The aim is to find the biaxial strain in the (001) plane that brings the density of Na2IBr (P4/mmm) to 3.61 g/cm³, within a tolerance of 0.01 g/cm³. The calculations are carried out with PBE+D3(BJ) in CP2K. Calculations could be carried out only at the following settings: -1.5, -1, -0.5 and 0 %.

The first run, at 0 %, gave 3.58 g/cm³. Given that stretching a crystal usually lowers its density, a value that is too low indicates on which side the next setting should lie. Accordingly, -1 % was chosen and gave 3.64 g/cm³.

A linear estimate from the last two results places the target near -0.50 %. The run at -0.5 %, the closest setting available, gave 3.61 g/cm³. The target is thus met within the tolerance, and the search concludes.